# Selection of a crystal with a chosen mean nearest-neighbour distance from crystals of three elements

Among 12 crystals of three elements, one is sought whose mean nearest-neighbour distance equals 2.3953 Å to within 0.0400 Å. Candidates are calculated one by one with PET-MAD-S 1.6+D3(BJ) in UPET 0.3.1. Listed below is the mean atomic mass, already available, for each candidate.

| candidate | structure | mean atomic mass (u) |
|---|---|---|
| H4C8N | P-1 | 9 |
| GaAlSb2 | R3m | 85 |
| GaIn2N3 | Cm | 57 |
| ZrPI | P3m1 | 83 |
| Bi4TeSe5 | Cm | 136 |
| La2BrCl5 | Pm | 67 |
| Ga2InP3 | P3m1 | 58 |
| YAgS2 | P3m1 | 65 |
| ZrNF | half-Heusler | 41 |
| Al2InP3 | I-4m2 | 44 |
| ZrHfO4 | P2_1/m | 56 |
| AlCuTe2 | P3m1 | 86 |

Among crystals of three elements, a higher mean atomic mass has mostly gone with a larger mean nearest-neighbour distance in earlier results. The choice of candidates follows this.

ZrHfO4 is calculated first and gives a mean nearest-neighbour distance of 2.0604 Å. The value lies below the target. Next comes ZrPI, which has a higher mean atomic mass, namely 83 u, and gives 2.7005 Å. By a linear estimate from the last two results, the target corresponds to a mean atomic mass near 70 u. La2BrCl5, with 67 u, is the closest remaining candidate and gives 2.9497 Å. The rule of thumb fails for La2BrCl5, whose result moved away from the target. The mean atomic mass is therefore only a partial guide, and the search continues. A value above the target calls for a lower mean atomic mass. The choice is Ga2InP3, whose mean atomic mass is 58 u, and its result is 2.3912 Å. The calculation for Ga2InP3 gives 2.3912 Å, which meets the target.